Finding the biaxial strain in the (010) plane that gives WMo3Se8 (Pmm2) a chosen density

For WMo3Se8 (Pmm2), we look for the biaxial strain in the (010) plane that gives a density of 7.90 g/cm³ (within 0.02 g/cm³). Calculations with PBE+D3(BJ) in VASP will tell us. We can only run the calculation at a fixed set of settings. These are -1.5, -0.75, 0, +0.75 and +1.5 %.

We begin with a run at 0 %. It returns 7.72 g/cm³.

We are too low at the moment. Recall that stretching a crystal usually lowers its density. This points us to -0.75 %, which gives 7.81 g/cm³.

From a straight line through the last two results, we expect the target near -1.50 %. The nearest setting on offer is -1.5 %. There we get 7.91 g/cm³.

The result lies within the tolerance. The search is over after three runs.